Which of 13 crystals that contain zinc has a minimum direct gap of 1.1 eV, within 0.1 eV, was determined by calculating the minimum direct gap of the candidates one by one with PBEsol in Quantum ESPRESSO. The structures used here were obtained from a preceding relaxation with PBE.

The mean atomic mass of each candidate, which is already known, is listed in the following table.

```
candidate     structure  mean atomic mass (u)
ZnPb3Te3Se          R3m                143.59
CaZn2HgS4          P3m1                 62.46
MgZnO2               Cm                 30.42
MgZnSn2O6            R3                 42.31
ZnPbSe2            P3m1                107.63
Zn2As2O7           C2/m                 35.69
ScZnInO4            R3m                 41.31
ZnCdTe2            P3m1                108.25
MgZnO2           Pmn2_1                 30.42
Mg2ZnCd3Se5S       P3m1                 73.18
Zn2BeTeS2          Imm2                 55.25
MgZn2TeS2          Imm2                 57.80
MgZn2CdO4          P3m1                 41.43
```

Among crystals that contain zinc, a higher mean atomic mass has been found in earlier results to go mostly with a smaller minimum direct gap, and the selection was guided accordingly.

For CaZn2HgS4, the first candidate, the minimum direct gap was calculated as 0.8 eV. This result is too low, so a crystal with a lower mean atomic mass was chosen next: MgZnSn2O6, whose mean atomic mass is 42.31 u. It gave 1.9 eV. A straight line through the last two results put the target at a mean atomic mass of about 56.96 u. Of the candidates left, MgZn2TeS2 came nearest, at 57.80 u, and gave 1.1 eV. This crystal matches the target of 1.1 eV within the tolerance and was accordingly taken as the result of the search.